From a set of 16 crystals with the cubic perovskite structure, a crystal with a bulk modulus of 194 GPa is sought, with a tolerance of 6 GPa. The bulk modulus is computed for one candidate at a time using MACE-MPA-0 in MACE. Earlier calculations provide the mean nearest-neighbour distance for every candidate, as summarised in the following table.

| candidate | mean nearest-neighbour distance (Å) |
|---|---|
| CaSnO3 | 2.2023 |
| CsMnF3 | 2.3867 |
| MgSnO3 | 2.1776 |
| TiSnO3 | 2.1351 |
| CsPbCl3 | 3.1141 |
| BaSnO3 | 2.2654 |
| CaNbO3 | 2.1864 |
| PaBaO3 | 2.4266 |
| BaTiS3 | 2.6104 |
| SrHfS3 | 2.6883 |
| BaSiO3 | 2.0812 |
| RbNbO3 | 2.2208 |
| BaHfS3 | 2.7041 |
| LuGaO3 | 2.0570 |
| TiInO3 | 2.1324 |
| ZrSnO3 | 2.2673 |

In earlier results for crystals with the cubic perovskite structure, those with a larger mean nearest-neighbour distance have mostly shown a lower bulk modulus. The search makes use of this relation when selecting candidates.

For CaSnO3, the first crystal considered, the calculation gives 150 GPa.

This is too low, so a crystal with a smaller mean nearest-neighbour distance is chosen next: LuGaO3, with a mean nearest-neighbour distance of 2.0570 Å. It gives 196 GPa.

The value agrees with the target of 194 GPa within the tolerance, so this crystal is the one being looked for.